# Finding the biaxial strain in the (010) plane that gives Sr2ScNbO6 (Amm2) its wanted band gap

For Sr2ScNbO6 (Amm2), we search for the biaxial strain in the (010) plane that brings the band gap to 1.746 eV, within 0.040 eV. Each run uses PBEsol in VASP. Only the settings -3, -1.5, 0, +1.5 and +3 % are available for a run, and the search stays within them.

We start at 0 % and obtain 1.579 eV.

Too low, and with only one run we cannot yet choose a direction. At +1.5 %, the second run yields 1.753 eV.

This meets the target of 1.746 eV within the tolerance, after two runs in total.